Calculations with PBEsol in VASP were used to establish at which biaxial strain in the (0001) plane the volume per atom of MgZn3O4 (P3m1) comes to 11.685 Å³, with a tolerance of 0.020 Å³. Calculations are available only at -1.6, -0.8, 0, +0.8 and +1.6 %.

An initial calculation at 0 % resulted in 11.861 Å³. Because stretching a crystal usually gives it more volume, a result that is too high indicates on which side the next setting lies. -0.8 % was therefore run, giving 11.770 Å³. Joining the last two results by a straight line puts the target at roughly -1.55 %. At -1.6 %, the nearest available setting, the result was 11.674 Å³. This is within the tolerance of the target, and the search was ended after three runs.

The following table collects every run described in this section, ordered as they were made.

| strain (%) | volume per atom (Å³) |
|---|---|
| 0 | 11.861 |
| -0.8 | 11.770 |
| -1.6 | 11.674 |